### Screening crystals of four elements by effective hole mass

We look for a crystal among 14 crystals of four elements with an effective hole mass of 1.80 mₑ. A result within 0.08 mₑ counts. Each candidate is calculated on its own with PBE in VASP. The following table gives the band gap of every candidate, taken from earlier calculations.

| candidate | structure | band gap (eV) |
|---|---|---|
| CaLi2Mn3O8 | R-3m | 0.9 |
| CuAgIBr | R3m | 0.7 |
| Ge5Te3SeS | I4mm | 0.3 |
| AlGa5As3P3 | Pm | 1.0 |
| Sc4AlGaN6 | Pmmn | 0.7 |
| NaLiAg2Te2 | P-3m1 | 0.5 |
| LaSc2SbO6 | R32 | 1.2 |
| LiZn2InSe4 | I-42m | 1.4 |
| Sc4ZrHfO10 | Amm2 | 4.5 |
| YSc2GaN4 | I4/mmm | 0.5 |
| Sc3Al2BN6 | P3m1 | 2.7 |
| MgZn2CdSe4 | P3m1 | 0.9 |
| BeCd2HgTe4 | Pm | 0.6 |
| BaAg2SnS4 | I222 | 0.5 |

For crystals of four elements, earlier results show that the band gap and the effective hole mass mostly rise together. So a larger band gap points to a larger effective hole mass. I chose candidates with this in mind.

We start with BaAg2SnS4. The result is 0.46 mₑ.

That value is too low. We move to a larger band gap and take LiZn2InSe4, whose band gap is 1.4 eV. The result is 0.33 mₑ.

For LiZn2InSe4, the result went the wrong way. The rule of thumb does not hold here. The band gap alone does not decide the result. The search goes on. Since the result is too low, we look for a larger band gap. Sc3Al2BN6 has 2.7 eV. Its result is 1.80 mₑ.

It meets the target within the tolerance. The search needed three runs to find this crystal.